# Selecting from crystals of space group F-43m by band gap

This search goes through 12 crystals of space group F-43m to find one with a band gap of 5.16 eV within 0.20 eV. The calculations use HSE06@PBE in GPAW 26.7.0, one crystal at a time. Structural relaxation had been done separately, with r2SCAN, prior to the calculations reported here.

Each candidate's mean atomic mass, which is known beforehand, is given below.

| candidate | mean atomic mass (u) |
|---|---|
| CsRbAl2Cl6 | 48.50 |
| BaSrZrHfO6 | 59.07 |
| BaLiLaTeO6 | 50.68 |
| KCaZrTaO6 | 44.73 |
| CsClO4 | 38.73 |
| LaAgPbTeO6 | 67.76 |
| MgIn4CdS8 | 60.89 |
| NaClO4 | 20.41 |
| CsRbPtI6 | 130.54 |
| Y4MgZnS8 | 50.13 |
| BeWO4 | 42.81 |
| KSrZrNbO6 | 40.68 |

The choice of candidates is guided by earlier results for crystals of space group F-43m, in which a higher mean atomic mass mostly came with a smaller band gap.

A first calculation, for CsClO4, yields 7.48 eV. That is above the target, so we choose LaAgPbTeO6, whose mean atomic mass of 67.76 u is higher. It gives 2.64 eV. A straight line through the last two results places the target at a mean atomic mass of about 52.65 u. The closest remaining candidate is BaLiLaTeO6 (50.68 u), which gives 5.68 eV. Since the value is too high, the next candidate is BaSrZrHfO6, with a higher mean atomic mass of 59.07 u. Its result is 5.27 eV. It matches the target of 5.16 eV within the tolerance, and the search stops after four runs.